### Selecting among crystals of space group R3m by minimum direct gap

Calculations with TASK in VASP are used to search 8 crystals of space group R3m for one with a minimum direct gap of 2.315 eV, within 0.020 eV. Only one candidate is calculated at a time. Before the values were computed, the structures were relaxed with PBEsol.

The following table gives the known mean atomic mass of every candidate.

| candidate | mean atomic mass (u) |
|---|---|
| Zn5Te2Se2S | 77.2 |
| Tl3SbSe3 | 138.8 |
| ZnPb4Te4Se | 148.4 |
| Al2GaInP4 | 45.3 |
| Tl3BiSe3 | 151.3 |
| Cd5Te2Se2S | 100.7 |
| Tl3AsSe3 | 132.1 |
| Al2GaInN4 | 36.8 |

Earlier results for crystals of space group R3m show that those with a higher mean atomic mass mostly have a smaller minimum direct gap. This is used to guide the choice of the next candidate.

Tl3BiSe3 is calculated first. The result is 1.554 eV. As the result is too low, Al2GaInP4 is taken next, its mean atomic mass of 45.3 u being lower. The calculation gives 2.319 eV. This result is within the tolerance of the target, so the search among the crystals is complete.